### Picking out one of the crystals of space group P-6m2 by its maximum zone-centre phonon frequency without LO shift

Out of 13 crystals of space group P-6m2, which one has a maximum zone-centre phonon frequency without LO shift of 176.0 cm⁻¹, within 20.0 cm⁻¹? We calculate maximum zone-centre phonon frequency without LO shift one candidate at a time with MACE-MPA-0 in MACE. For guidance, this is the known mean atomic mass of each candidate:

| candidate | mean atomic mass (u) |
|---|---|
| GaPd4Ge | 95 |
| TaVBe2C2 | 46 |
| La2MoN2O2 | 62 |
| Cr3Fe3Ge2 | 59 |
| Mn3Al3IrSn | 70 |
| Fe3W3Sn2 | 120 |
| KZn4SbO3 | 52 |
| LiNbNCl | 37 |
| Ni3Au3Sn2 | 126 |
| Ca3ZnO4 | 31 |
| NaGa2CuO4 | 36 |
| La4P2Te3 | 111 |
| Pd2Ru2SiGe | 86 |

In crystals of space group P-6m2, the trend from earlier results is that the maximum zone-centre phonon frequency without LO shift is mostly lower where the mean atomic mass is higher. We'll let that guide the choice.

We start with La2MoN2O2, and its maximum zone-centre phonon frequency without LO shift comes out at 490.4 cm⁻¹. Too high. Next is La4P2Te3, whose mean atomic mass is higher at 111 u, and it gives 169.7 cm⁻¹. So the search stops here: this crystal is the one, found after two runs.